**Selecting from crystals of space group R3m that contain sulfur by mean nearest-neighbour distance**

Using UPET with PET-OMat-S+D3(BJ), we screen 13 crystals of space group R3m that contain sulfur one by one for a mean nearest-neighbour distance of 2.679 Å within 0.020 Å.

For guidance, the mean atomic mass of each candidate is listed:

<table>
<tr><th>candidate</th><th>mean atomic mass (u)</th></tr>
<tr><td>YInSe2S</td><td>78.75</td></tr>
<tr><td>Al4TeSe2S</td><td>53.19</td></tr>
<tr><td>Zn5Se2S3</td><td>58.10</td></tr>
<tr><td>Zn7Se2S5</td><td>55.42</td></tr>
<tr><td>Bi4Te3S3</td><td>131.49</td></tr>
<tr><td>Y4CdAs4S</td><td>79.98</td></tr>
<tr><td>BiSbSeS2</td><td>94.77</td></tr>
<tr><td>BiSb3S6</td><td>76.66</td></tr>
<tr><td>MgCdSeS</td><td>61.94</td></tr>
<tr><td>CdHgSeS</td><td>106.01</td></tr>
<tr><td>Cd3HgSe3S</td><td>100.85</td></tr>
<tr><td>Ga2TeS</td><td>74.78</td></tr>
<tr><td>BiSbTe2S</td><td>123.60</td></tr>
</table>

Earlier results for crystals of space group R3m that contain sulfur show that a higher mean atomic mass mostly goes with a larger mean nearest-neighbour distance, which guides the choice.

First, BiSbSeS2 is calculated: 2.787 Å. This is too high, so a crystal with a lower mean atomic mass follows: Y4CdAs4S (79.98 u), giving 2.692 Å. This crystal is the one sought, and the search ends.